Tuning the mean nearest-neighbour distance of Ag5Br4F (I4/mmm) by pressure

Target: a mean nearest-neighbour distance of 2.48 Å for Ag5Br4F (I4/mmm), within 0.01 Å. I vary the pressure and calculate with PET-MAD-S 1.6, using UPET. Only 0, 1.5, 3 and 6 GPa can be computed, so I stay with those.

First run, at 0 GPa: 2.58 Å.

So far the result is too high. I know that pressure usually brings the atoms closer together. That points to 3 GPa, and there I got 2.52 Å.

Drawing a straight line through the last two results, I expect the target at about 5.0 GPa. At 6 GPa, the nearest setting, the result is 2.48 Å.

That is within the tolerance, so I stop here.